### Which of the crystals of space group P3m1 has the wanted effective hole mass

PBEsol calculations in CP2K are run one candidate at a time to find which of 13 crystals of space group P3m1 has an effective hole mass of 0.31 mₑ, within 0.02 mₑ. r2SCAN was used beforehand to relax the crystal structures. The table below lists the minimum direct gap of each candidate, taken from earlier calculations.

| candidate | minimum direct gap (eV) |
|---|---|
| Cd3HgS4 | 0.432 |
| ZrHfSnO6 | 3.039 |
| AlGa4InP6 | 0.923 |
| Mg3HgS4 | 1.204 |
| Zn8Se3S5 | 1.262 |
| AlGa4InN6 | 0.823 |
| ZrZnN2 | 2.610 |
| TiCdN2 | 0.636 |
| HgPb3S4 | 0.807 |
| MgZrN2 | 2.915 |
| ZrCdN2 | 1.237 |
| CaTiN2 | 2.045 |
| Zn3HgS4 | 0.716 |

Earlier results for crystals of space group P3m1 show that those with a larger minimum direct gap mostly have a larger effective hole mass, and this guides the choice. First, Zn8Se3S5 is calculated, giving 0.37 mₑ. AlGa4InP6 follows, as its minimum direct gap of 0.923 eV is smaller and the last result was too high. The result is 0.30 mₑ. The search is complete, since this crystal's result is within the tolerance.